### Which of the crystals of space group P4/mmm has the wanted elastic constant C44

Among 12 crystals of space group P4/mmm, the aim is one with an elastic constant C44 of 91.3 GPa, within 4.0 GPa. Candidates are calculated one after another with SevenNet-l3i5 in SevenNet. Below is the volume per atom of each candidate, taken from earlier calculations.

| candidate | volume per atom (Å³) |
|---|---|
| NbAlPb2O6 | 12.694 |
| Y2TiAlO6 | 11.009 |
| GaInS2 | 20.760 |
| MnFe2Ni9 | 11.108 |
| VPbSeO2 | 16.184 |
| Ba2ScTaO6 | 14.465 |
| AlCuRh2 | 13.358 |
| Mg2ZnCdO4 | 11.050 |
| Fe7Pd6Pt | 14.062 |
| Ti2MnIr | 14.461 |
| VCd2Ge | 18.475 |
| Sr2NbRuO6 | 13.179 |

Among crystals of space group P4/mmm, a larger volume per atom has mostly gone with a lower elastic constant C44 in earlier results. That guided the choice here.

The first candidate is Ti2MnIr, with an elastic constant C44 of 62.0 GPa. Too low. I moved to a smaller volume per atom with NbAlPb2O6 (12.694 Å³), which gives 91.4 GPa. That meets the target of 91.3 GPa, and the search stops after two runs.